**Change in volume per atom as a criterion for choosing among point defects in crystals that contain indium**

For 15 point defects in crystals that contain indium, the change in volume per atom is not yet known. The crystal that reaches -1.626 %, within 0.100 %, is located by calculating the candidates successively with PBE+D3(BJ) in the unnamed code.

Previous calculations have established the distance to the site's neighbours of all candidates. The values are collected in the table that follows.

```
candidate     crystal structure                                                               defect  mean distance to neighbours (Å)
GaIn3TeSe3                 P3m1                                            S-doped, cell of 32 atoms                            2.533
AlGaIn2Se3S                P3m1                                           Ge-doped, cell of 32 atoms                            2.589
Ga3InS4                    P3m1                                                             6.25% Cl                            2.598
In4Te2SeS                  P3m1                                           Bi-doped, cell of 32 atoms                            2.859
GaIn3Se3S                  P3m1    N-doped, −3% biaxial strain in the (0001) plane, cell of 32 atoms                            2.127
GaInS2                    P-6m2                                                               25% Br                            2.871
GaIn3Se2S2                 P3m1                                           As-doped, cell of 32 atoms                            2.589
GaIn3S4                    P3m1                                           Sn-doped, cell of 32 atoms                            2.629
Ga3InTe2Se2                P3m1                                            I-doped, cell of 32 atoms                            2.953
In8TeSe6S                    Cm                                                             12.5% Zn                            2.509
In4TeSeS2                  P3m1  P-doped, −1.5% biaxial strain in the (0001) plane, cell of 32 atoms                            2.505
Ga3In3Te4Se2                 Cm                                           As-doped, cell of 36 atoms                            2.565
ZnIn2S4                  P6_3mc                                           Ga-doped, cell of 42 atoms                            2.326
GaInTeSe                    R3m                                            I-doped, cell of 28 atoms                            2.847
GaIn3Se4                     Cm  Pb-doped, +1% biaxial strain in the (10-10) plane, cell of 32 atoms                            2.861
```

Earlier results for point defects in crystals that contain indium show that those with a larger distance to the site's neighbours mostly have a larger change in volume per atom. This guides the choice of candidates.

The search begins with I-doped GaInTeSe. Its change in volume per atom is calculated to be 1.064 %. As the result exceeds the target, the next candidate should have a smaller distance to the site's neighbours. P-doped In4TeSeS2, with 2.505 Å, gives -1.666 %. The search thus ends with this crystal, whose value matches the target of -1.626 % within the tolerance.